# Crystals that contain nitrogen: looking for a suitable band gap

To find a crystal with a band gap of 2.2 eV (within 0.2 eV) among 9 crystals that contain nitrogen, I ran rev-vdW-DF2 calculations in VASP 6.6.1, one candidate after another. Bear in mind that the structures were relaxed with a different method, PBEsol, before these runs. The mean atomic mass of each candidate, which was already available, is shown in the table that follows.

| candidate | structure | mean atomic mass (u) |
|---|---|---|
| AlBN2 | Pmc2_1 | 16.45 |
| Si2GeN4 | P2_1/m | 26.40 |
| YAl2N3 | Cmc2_1 | 30.82 |
| BN | wurtzite | 12.41 |
| ScInN2 | P-6m2 | 46.95 |
| ScAlInN3 | P3m1 | 38.13 |
| TiNb2MoN4 | P-3m1 | 48.21 |
| ZrTi2Nb3N6 | P3m1 | 45.81 |
| AlN | wurtzite | 20.49 |

Past results for crystals that contain nitrogen show the mean atomic mass and band gap moving in opposite directions for the most part, with a higher mean atomic mass generally meaning a smaller band gap. That shaped the order of the search.

First up was ScAlInN3, at 1.7 eV.

The value falls short, which calls for a lower mean atomic mass. Si2GeN4, with 26.40 u, gave 3.7 eV.

Too high, so I moved to a crystal with a higher mean atomic mass, namely YAl2N3 (30.82 u), which gave 2.3 eV.

So this is the crystal in question, and the search ended after three runs.